Task: which of 14 sheets that contain hafnium has an ionisation energy of 6.19 eV, within 0.03 eV? We calculate the ionisation energy with LDA in GPAW 26.7.0, one candidate at a time. Structure relaxation was a separate step. It used another method, r2SCAN+D3(BJ). Earlier calculations provide one more number per candidate, the band gap. See the table.

| candidate | form | band gap (eV) |
|---|---|---|
| Zr2HfSe6 | 2 layers | 0.40 |
| Hf2TeSeS2 | single layer | 0.00 |
| Zr2Hf3S10 | 2 layers | 0.94 |
| ZrHf2Se2S4 | single layer | 0.80 |
| ZrHf4Se10 | single layer | 0.44 |
| HfSn2Se5S | single layer | 0.29 |
| Hf2TiSe3S3 | single layer | 0.16 |
| HfSe2 | 2 layers | 0.39 |
| Hf2TiS6 | 2 layers | 0.49 |
| Hf2SnS6 | single layer | 0.97 |
| ZrHf2Se6 | single layer | 0.41 |
| HfS3 | 2 layers | 0.88 |
| ZrHfSe2S2 | single layer | 0.56 |
| Hf3SeS5 | 2 layers | 0.90 |

For sheets that contain hafnium, earlier results show that a larger band gap mostly goes with a higher ionisation energy. We use this to pick the next candidate. For Hf2TiSe3S3, the first candidate, the ionisation energy is 5.82 eV. The value is below the target. So the next crystal should have a larger band gap. ZrHf4Se10 has 0.44 eV, and it gives 5.73 eV. For ZrHf4Se10, the value went the wrong way. The rule of thumb does not hold here. The band gap is not the only factor. The search goes on. Since the value is too low, the search moves to a larger band gap. The choice is ZrHf2Se2S4 (0.80 eV), which gives 6.17 eV. The search ends here, after three runs. This is the crystal we looked for.